Locating the thickness of a film with (001) faces that yields the required minimum direct gap in MgO (rock salt)

At which thickness of a film with (001) faces does the minimum direct gap of MgO (rock salt) come to 3.846 eV, within 0.009 eV? Calculations with PBE, run in FLEUR, are used to find out. The geometries come from an earlier relaxation with LDA. Results can only be obtained for 6.2, 8.3, 10.4 and 12.5 Å.

The first run, at 10.4 Å, gives 3.818 eV. This is too low, and a single run does not show which way to move, so a second run is made at 8.3 Å. It gives 3.764 eV. Reversing direction, the next run at 12.5 Å gives 3.848 eV. That is close enough to the target of 3.846 eV, and the search stops after three runs.